Which of 9 crystals of space group P31m has a Young's modulus of 56.9 GPa, within 8.0 GPa, is determined by calculating the Young's modulus of one candidate at a time with PBE in GPAW.

For each candidate, the formation energy from earlier calculations is given in the following table.

| candidate | formation energy (eV/atom) |
|---|---|
| NaLi2Ga3Se3S3 | −0.7878 |
| Si5Sn | 0.0960 |
| MgZn5O6 | −1.6227 |
| Si2GePb3C6 | 0.8886 |
| Si5SnC6 | −0.0450 |
| Al6As5P | −0.5035 |
| Na2LiGa3Se3S3 | −0.7800 |
| Na2LiCu3Cl6 | −1.0980 |
| NaLi2Cu3Cl6 | −1.1259 |

Within crystals of space group P31m, earlier results associate a higher formation energy mostly with a higher Young's modulus, which guides the choice. The first calculation, for Al6As5P, gives 99.7 GPa. Since the value exceeds the target, the search moves to a lower formation energy and takes NaLi2Ga3Se3S3 (−0.7878 eV/atom). Its result is 57.2 GPa. The value is within the tolerance of the target, so this is the crystal that was looked for, and two runs were needed.